Screening crystals that contain sulfur for a target band gap

The search covers 10 crystals that contain sulfur and looks for a band gap of 2.079 eV within 0.070 eV. Each candidate is calculated in turn with mBJ in VASP. All calculations use structures relaxed earlier with PBE.

Candidates and their known mean atomic mass:

```
candidate           mean atomic mass (u)
KCrSeS (R3m)                       50.53
Li3PSe2S2 (P-42m)                  34.23
LiCrSeS (R3m)                      42.49
SiGeS4 (I-4)                       38.16
Zn3HgS4 (P3m1)                     65.62
SrPbS2O8 (Pmc2_1)                  40.58
RbHf2AlS5O (Amm2)                  64.57
Na2BiSbSeS3 (Imm2)                 68.98
NaLiS2 (P6_3/mmc)                  23.51
Sn4SeS7 (R3m)                      64.85
```

Within crystals that contain sulfur, candidates with a higher mean atomic mass have mostly shown a smaller band gap in earlier results, which directs the selection.

Na2BiSbSeS3 comes first and gives 0.588 eV. Since the value is too low, the next candidate is KCrSeS, whose mean atomic mass is lower (50.53 u). Result: 2.044 eV. With this crystal the target 2.079 eV is met, and the search ends after two runs.